For Mg (hcp), we search for the pressure that gives an elastic constant C33 of 70.81 GPa, with a tolerance of 0.70 GPa. The calculations use PBEsol in VASP. Runs can only be done at the following settings: 0, 0.5, 1 and 2 GPa.

The first setting is 0 GPa, which gives 69.47 GPa.

The first run, at the outermost setting, gave a value that is too low. With that, the search can only move in one direction. Next comes 0.5 GPa, with a result of 73.13 GPa. The target of 70.81 GPa lies between the results for the neighbouring settings 0 GPa and 0.5 GPa, but neither result is within the tolerance. The closer of the two is 0 GPa, with 69.47 GPa. A straight line between the two results reaches 70.81 GPa at about 0.18 GPa.